# Finding the pressure that gives B2PN (Amm2) a chosen volume per atom

Using rVV10 in the unnamed code, we look for the pressure that brings the volume per atom of B2PN (Amm2) to 11.85 Å³, within 0.05 Å³. Keep in mind that the settings are fixed in advance. Only 0, 1, 2 and 3 GPa can be used.

As a starting point, we take 0 GPa. The result is 12.84 Å³.

At this point the value is too high. It is known that pressure lowers the volume per atom, so the search moves to 2 GPa. The result there is 12.13 Å³.

A linear estimate from the last two runs puts the target near 2.8 GPa. The nearest setting we can use is 3 GPa. It gives 11.87 Å³.

This meets the tolerance, and the search finishes.